Our target is an effective hole mass of 1.29 mₑ, within 0.04 mₑ, among 12 crystals of space group C2/m. The effective hole mass is calculated one crystal at a time with PBE+D3(BJ) in GPAW.

The table lists the minimum direct gap of each candidate, as known from earlier calculations.

| candidate | minimum direct gap (eV) |
|---|---|
| LiAsBr4 | 2.18 |
| WTeS | 1.10 |
| PtSn3S8 | 1.06 |
| BiSe2 | 0.68 |
| ZrHf2TiS8 | 0.35 |
| CdHgCl4 | 2.65 |
| WMoS4 | 1.54 |
| Zn3Bi2S2Cl8 | 2.79 |
| ZnPS3 | 2.41 |
| ZrHfN2Cl2 | 2.32 |
| NbS2Cl2 | 1.34 |
| Zr2PtSnS8 | 0.90 |

For crystals of space group C2/m, earlier results suggest a simple rule: a larger minimum direct gap mostly means a larger effective hole mass. We follow it here.

The first candidate, ZrHf2TiS8, comes out at 0.58 mₑ. Below the target, so we choose WMoS4, whose minimum direct gap of 1.54 eV is larger, and obtain 0.69 mₑ. The value is too low. Going to a larger minimum direct gap, the next candidate is ZnPS3 at 2.41 eV, giving 0.63 mₑ. ZnPS3 does not follow the rule of thumb, as its result lies further from the target. So the minimum direct gap alone does not settle it, and we continue. Since the result is below the target, we pick Zn3Bi2S2Cl8, with a larger minimum direct gap of 2.79 eV. Result: 1.55 mₑ. A linear estimate from the last two results points to a minimum direct gap of roughly 2.68 eV. The closest remaining candidate is CdHgCl4, at 2.65 eV, which gives 1.27 mₑ. This is the crystal we were looking for, found after five runs.